Let's find a crystal among 10 crystals that contain cobalt whose maximum zone-centre phonon frequency without LO shift is 253.1 cm⁻¹, within 4.0 cm⁻¹. We run UPET with PET-OMat-S on one candidate at a time.

The mean atomic mass is known for each crystal on the list:

```
candidate            mean atomic mass (u)
CoCu (NiAs type)                       61
TaCo2Ru (P4/mmm)                      100
CoNiMoSi3 (R3m)                        50
TiAlCoAg (Pmmm)                        60
Nb3Co (Pm-3n)                          84
Nb2Co3Ru (P6_3/mmc)                    77
TiTaCo9W (P3m1)                        79
Co3IrMo4 (Pmm2)                        94
ZnCo4Pb (P-6m2)                        85
AlCoRu (I4mm)                          62
```

We can use a trend from earlier results: among crystals that contain cobalt, when the mean atomic mass goes up, the maximum zone-centre phonon frequency without LO shift mostly goes down. So when the maximum zone-centre phonon frequency without LO shift should be lower, we pick a candidate whose mean atomic mass is higher. First up is Co3IrMo4, with a maximum zone-centre phonon frequency without LO shift of 247.9 cm⁻¹. As the result falls short of the target, ZnCo4Pb, with a lower mean atomic mass of 85 u, is calculated next and gives 253.1 cm⁻¹. That matches the target of 253.1 cm⁻¹, and we can stop after two runs.